Matching a wanted electron affinity across films that contain silver

Among 8 films that contain silver, the aim is to find a crystal with an electron affinity of 3.88 eV, within 0.07 eV. Each candidate is calculated in turn, using r2SCAN+rVV10 in VASP 6.6.1. Before these calculations, the crystal structures had been relaxed with a different method, PBEsol.

The following table gives the band gap of the candidates, taken from calculations made earlier.

<table>
<tr><th>candidate</th><th>crystal structure</th><th>film</th><th>band gap (eV)</th></tr>
<tr><td>AgCl(110)</td><td>rock salt</td><td>21.2 Å</td><td>1.3</td></tr>
<tr><td>LiAgCl2(001)</td><td>–</td><td>11 Å, Li at the surface</td><td>2.6</td></tr>
<tr><td>GaAgSeS(010)</td><td>Cc</td><td>12.3 Å</td><td>1.7</td></tr>
<tr><td>NaAgCl2(001)</td><td>–</td><td>11 Å, Na at the surface</td><td>2.3</td></tr>
<tr><td>Li3Ag2I5(001)</td><td>–</td><td>15 Å, Ag at the surface</td><td>1.3</td></tr>
<tr><td>AgBiS2(11-20)</td><td>R-3m</td><td>8.0 Å</td><td>1.0</td></tr>
<tr><td>YAgTe2(100)</td><td>P-42_1m</td><td>17.3 Å</td><td>0.9</td></tr>
<tr><td>KAgCl2(001)</td><td>–</td><td>11 Å, K at the surface</td><td>2.1</td></tr>
</table>

For films that contain silver, a larger band gap has mostly been found together with a smaller electron affinity in earlier results. The search uses this to decide which candidate to calculate next.

The first candidate is KAgCl2(001), whose electron affinity comes out as 1.06 eV. The result falls short of the target, so the search moves to YAgTe2(100), whose band gap of 0.9 eV is smaller. It gives 4.60 eV. Following a straight line through the previous two results, the target should lie at a band gap near 1.1 eV. Of the crystals not yet calculated, AgBiS2(11-20) (1.0 eV) is closest, giving 3.82 eV. This crystal satisfies the target within the tolerance, which ends the search after three runs.